This search finds the thickness of a film with (010) faces that gives GaCuSeS (Cc) an ionisation energy of 5.321 eV, within 0.020 eV. Each run is an LDA calculation in CP2K 2026.2. All calculations use structures previously relaxed with PBEsol. Only the settings 3.8, 7.7, 11.5 and 15.4 Å can be computed.

The first run, at 3.8 Å, gives 5.795 eV. Starting from an end of the range gave a value that was too high. All remaining settings lie on one side, and 11.5 Å is next. The result is 5.328 eV. This matches the target within the tolerance. The search ends here, after two runs.